Using PBE+D3(BJ) in the unnamed code, I vary the share of Br replaced by I until the lattice parameter b of BeBr2 (Ibam) is 11.279 Å to within 0.030 Å. The settings open to me are 0, 25, 50, 75 and 100 %, and nothing else.

The first run, at 0 %, gives 10.449 Å.

My starting point was already at the end of the range, and the result there was too low. That leaves only one direction to go, so the next run was 25 %, which gave 10.800 Å.

The linear estimate from the last two runs is about 59 %. I used 50 %, the closest setting, and got 10.834 Å.

Closer, but not there yet. Going further in the same direction, 75 % gives 11.189 Å.

Still short of the target after a step the right way. I tried 100 %, further on: 11.266 Å.

This is within tolerance, so the search ends after five runs.